We seek, among 9 crystals of space group I4_1/amd, one whose band gap is 4.7 eV within 0.2 eV, calculating the band gap of one candidate at a time with r2SCAN in GPAW 26.7.0. The volume per atom of each candidate is known from earlier calculations:

```
candidate  volume per atom (Å³)
Pb                         31.9
TiSe2                      23.0
TiS2                       20.1
LuNbO4                     13.9
HfSiO4                     10.8
MgZnO2                      9.5
AuF                        19.4
TiO2                       11.5
CaCu2O2                    13.1
```

Earlier results for crystals of space group I4_1/amd show that those with a larger volume per atom mostly have a smaller band gap. This guides the choice among the candidates.

First candidate: HfSiO4, with a band gap of 5.9 eV.

Above the target, so the choice moves to a larger volume per atom. LuNbO4 (13.9 Å³) gives 4.6 eV.

The result matches the target 4.7 eV, so this is the crystal looked for. The search stops after two runs.